To determine which of 8 crystals of space group P-6m2 has an effective electron mass of 0.277 mₑ (tolerance 0.030 mₑ), successive PBE calculations were performed in CP2K, one candidate at a time. For reference, the previously calculated minimum direct gap of each candidate is given in the table.

| candidate | minimum direct gap (eV) |
|---|---|
| CaZnO2 | 1.1 |
| HfGaN2F | 1.6 |
| HfAlN2F | 2.0 |
| Lu2ScAlO6 | 2.8 |
| Y2Te2Se | 1.4 |
| AlBN2 | 2.9 |
| ScAlIn2O6 | 2.2 |
| HfInN2F | 0.6 |

Earlier data for crystals of space group P-6m2 suggest that the minimum direct gap and the effective electron mass vary together: where the minimum direct gap is larger, the effective electron mass is mostly larger as well. The choice of candidates followed this pattern.

We began with AlBN2, for which the effective electron mass was calculated to be 0.551 mₑ.

To lower the value, a candidate with a smaller minimum direct gap was selected. ScAlIn2O6, with 2.2 eV, gave 0.269 mₑ.

This crystal thus satisfies the target of 0.277 mₑ and concludes the search.